**The elastic constant C13 across crystals of space group R3m: a search for a set value**

This search looks for a crystal with an elastic constant C13 of 46.5 GPa, within 0.7 GPa, among 8 crystals of space group R3m. Each candidate is calculated separately with PBEsol as implemented in the unnamed code.

For each candidate, the volume per atom from earlier calculations is given in the following table.

| candidate | volume per atom (Å³) |
|---|---|
| SnPbSeS | 25.93 |
| Zn3Hg2SeS4 | 22.18 |
| GaBP2 | 15.63 |
| Zn5Cd2S7 | 20.69 |
| Zn2Cd3Te3S2 | 27.76 |
| Ti7NbC4 | 13.12 |
| KClO3 | 16.51 |
| In5As3P2 | 27.04 |

Among crystals of space group R3m, a larger volume per atom has in earlier results mostly gone with a lower elastic constant C13, and the choice is made accordingly.

The first candidate is Ti7NbC4, with a calculated elastic constant C13 of 72.4 GPa. The result is too high. The next candidate therefore has a larger volume per atom: Zn3Hg2SeS4, at 22.18 Å³, which gives 46.3 GPa. This lies within the tolerance, which identifies this crystal as the one sought.